The minimum direct gap of HfSi2SnO8 (I-4m2) is to be brought to 3.008 eV, within 0.020 eV, by adjusting the biaxial strain in the (001) plane. All runs use PBEsol in Quantum ESPRESSO 7.5. Calculations are available only at the following settings: -3.6, -2.4, -1.2 and 0 %.

The search begins at 0 %, which gives 2.869 eV. An extreme setting was used for the first run, and the resulting value fell short of the target. The remaining settings all lie on one side of it. Of these, -2.4 % came next and gave 3.178 eV. From the last two runs, a linear estimate puts the target at approximately -1.1 %. The nearest setting that can be used is -1.2 %, which gives 3.019 eV. The value is sufficiently close to the target of 3.008 eV, and the search is complete after three runs.